It was to be found at which biaxial strain in the (0001) plane the minimum direct gap of Al2SbP (R3m) comes to 0.364 eV, within 0.007 eV. For this, calculations were run with LDA in FLEUR. All structures used here had first been relaxed with r2SCAN. Runs can only be carried out at the following settings: -1.2, 0, +1.2 and +2.4 %.

A first run was made at 0 % and gave 0.322 eV. Too low a value was obtained, and one run does not show which way to go. A second run at +1.2 % gave 0.272 eV. A straight line through the last two runs reaches the target at about -1.0 %. The nearest available setting, -1.2 %, was run next and gave 0.366 eV. With this result the target of 0.364 eV is reached within the tolerance, and the search was ended after three runs.

For reference, the runs are collected in the table below, in order of execution.

```
strain (%),minimum direct gap (eV)
0,0.322
1.2,0.272
-1.2,0.366
```